Search over the biaxial strain in the (010) plane for Cd3Te2Se (Imm2), target strain normal to the plane −0.73 %, tolerance 0.10 %. Method PET-MAD-S 1.6, program UPET 0.3.1. Available settings for the runs: -1.5, -0.75, +0.75 and +1.5 %. No other values can be run.

The first calculation, at −1.5 %, yields 1.32 %. The value is too high. A crystal that is stretched in a plane usually gets thinner across it, so the search moves to −0.75 %, which gives 0.61 %. A linear estimate gives about +0.67 %. Run at +0.75 %, nearest possible: −0.76 %. That meets the target −0.73 % within tolerance. Search stopped after three runs.